The share of Ge replaced by C at which Ge (diamond) attains a given shear modulus

A search was made for the share of Ge replaced by C at which the shear modulus of Ge (diamond) equals 212 GPa to within 20 GPa, using GFN1-xTB as implemented in tblite. Only the settings 0, 12.5, 50, 75 and 100 % can be examined, as the runs are restricted to these values.

The first calculation, at 50 %, gives 109 GPa. To learn how the value responds, a second run at 0 % follows the first, too low, result. It gives 33 GPa. Reversing direction, the calculation at 100 % gives 508 GPa. Between 50 % and 100 % the value passes through the target, so 75 % is chosen next. It gives 201 GPa. This is close enough to the target of 212 GPa, and the search ended after four runs. The runs suggest, on interpolation, that exactly 212 GPa is reached at about 75.9 %.